The aim here is to find the biaxial strain in the (001) plane at which MgZnF4 (P-42_1m) attains a volume per atom of 11.463 Å³, to within 0.030 Å³. The answer comes from calculations with SevenNet-0+D3(BJ), run in SevenNet 0.13.0. Within this study, a crystal can be computed at -1, 0, +1 and +2 % only.

The search begins at 0 %, where the result is 11.527 Å³.

It is well established that stretching a crystal usually gives it more volume. As the current result was too high, the setting -1 % was the sensible next choice, and it returned 11.396 Å³.

The search ended without a match. The target of 11.463 Å³ falls between the results for the adjacent settings -1 % and 0 %, but both miss it by more than the tolerance allows. The nearest result came from 0 %, with 11.527 Å³. Interpolating linearly between the two suggests the target would be reached at about -0.5 %.